Using UPET at the PET-MAD-S 1.6 level, we search for the share of In replaced by Al at which the Poisson's ratio of In5Sb2As3 (Cm) equals 0.2903 within 0.0020. Calculations could be carried out only at 0, 20, 60, 80 and 100 %.

The search starts at 60 % and returns 0.2816.

The result falls short of the target. As the direction of the dependence is not yet known, a further run at 0 % is performed, yielding 0.3003.

From a linear estimate through the last two points, the target is expected near 32 %. We therefore run at 20 %, the closest available setting, and obtain 0.2897.

The value thus meets the target of 0.2903 within the stated tolerance, and the search ends here after three runs.